This search looks for the share of Sc replaced by Mn that brings the Poisson's ratio of ScS (rock salt) to 0.2456, to within 0.0040, using PET-OMat-S in UPET. Because runs can only be performed at 0, 25, 50 and 75 %, the question comes down to choosing among these settings.

To begin with, a run at 0 % gives 0.3201. The search began at the edge of the range, where the result turned out too high. That narrowed the options to settings on one side only, and the following run, with 25 %, gives 0.3038. The last step went the right way but not far enough, so the next run goes further, to 75 %. It gives 0.2463. That falls inside the tolerance, which brings the search to a close.